The question was which of 14 crystals of space group P3m1 has a volume per atom of 23.63 Å³, within 0.60 Å³. We calculated the volume per atom for one candidate at a time with PET-OMat-S in UPET. The mean atomic mass was already known for every candidate and is listed below.

```
candidate    mean atomic mass (u)
Si2GeSnC2                      45
Sb8TeSe3                      112
SiGe4Pb3                      118
Si12SnC3                       31
GaIn5As6                       91
NiRhBiAs                      111
SiGeC                          38
GaIn2As3                       87
CuAgAuSn                      122
InSbAsN                        81
GeSnC                          68
Al4Pt2Ru2Mo                    88
Nb2CoNi2Si4                    53
Mn3PtRu2Sb3                   103
```

The choice followed earlier results for crystals of space group P3m1, in which a higher mean atomic mass was mostly accompanied by a larger volume per atom. A first calculation for Si12SnC3 gave 17.05 Å³. The value was below the target. We moved to a higher mean atomic mass and took GeSnC (68 u), which gave 19.12 Å³. Too low. The next candidate, GaIn5As6, had a higher mean atomic mass of 91 u and came out at 28.73 Å³. Joining the last two results by a straight line gave a mean atomic mass of about 79 u. We took InSbAsN, the nearest remaining candidate at 81 u, and got 23.37 Å³. The result was within the tolerance, and the search ended with this crystal.